The question is at which pressure the lattice parameter c of YNi4B (P6/mmm) reaches 6.819 Å, within 0.005 Å. I answer it with PBEsol calculations in Quantum ESPRESSO. I can run the calculations at 0, 2.5, 5, 7.5 and 10 GPa and at no other settings.

The first result, at 0 GPa, is 6.867 Å. The value so far is too high. Since pressure usually shortens the lattice parameters, I move to 5 GPa, which gives 6.819 Å. That is within the tolerance, and the search stops here.